# Finding the strain along [110] under uniaxial stress at which Si3Ge5Sn2 (I-4m2) reaches a target volume per atom

We want a volume per atom of 23.74 Å³ for Si3Ge5Sn2 (I-4m2), within 0.01 Å³. The setting to change is the strain along [110] under uniaxial stress. All runs are PBEsol calculations in VASP 6.6.1. We can only run the calculation at -2.4, -1.6, -0.8 and 0 %. No other settings are available.

At -0.8 %, the first run gives 23.82 Å³. The last run gives a value that is too high. The next setting follows from the fact that stretching a crystal usually gives it more volume. It is -2.4 %, and it gives 23.67 Å³. We draw a straight line through the last two results. It meets the target near -1.65 %. We run at -1.6 %, the closest setting, and get 23.74 Å³. It is within the tolerance. So three runs were enough to reach the target.